## A target electronic permittivity among crystals of two elements

The question was which of 16 crystals of two elements reaches an electronic permittivity of 10.7 within 0.3, and we answered it by calculating one candidate at a time with LDA in Quantum ESPRESSO.

Earlier calculations provide the band gap for the candidates, as summarised in the table.

| candidate | structure | band gap (eV) |
|---|---|---|
| K2O | antifluorite | 2.046 |
| LiI | rock salt | 4.278 |
| GaP | zinc blende | 1.393 |
| Al2O3 | R-3c | 6.341 |
| MgSe | rock salt | 1.703 |
| SiO2 | P3_221 | 5.949 |
| SiO2 | I4_1/amd | 6.485 |
| CdF2 | fluorite | 2.911 |
| GaN | rock salt | 0.559 |
| SnO2 | Fd-3m | 1.735 |
| CaO | rock salt | 3.453 |
| HfO2 | P4_2/nmc | 4.535 |
| BeSe | NiAs type | 0.492 |
| KCl | CsCl type | 5.165 |
| MgTe | zinc blende | 2.381 |
| RbF | rock salt | 5.667 |

Earlier results for crystals of two elements show that those with a larger band gap mostly have a lower electronic permittivity, which guides the choice among these candidates.

A first calculation for Al2O3 yields an electronic permittivity of 3.3. Since the result is too low, we chose GaP, whose band gap is smaller at 1.393 eV, and obtained 10.7. This is within the tolerance, so the crystal sought has been found after two runs.